The question for this part of the work was at what strain along [010] under uniaxial stress the uniaxial stress of TaNbN2 (Pmma) comes to −5.4 GPa, within 0.5 GPa. We answered it with r2SCAN calculations in VASP 6.6.1. The set of settings we were able to run comprises -1, -0.5, +0.5 and +1 % and nothing else.

At +0.5 %, the first calculation returned 2.7 GPa.

Since more stretching needs more tensile stress, and the value found so far was too high, the search shifted to −1 %, where the result was −5.4 GPa. This lies within the tolerance, so the search ended here after two runs.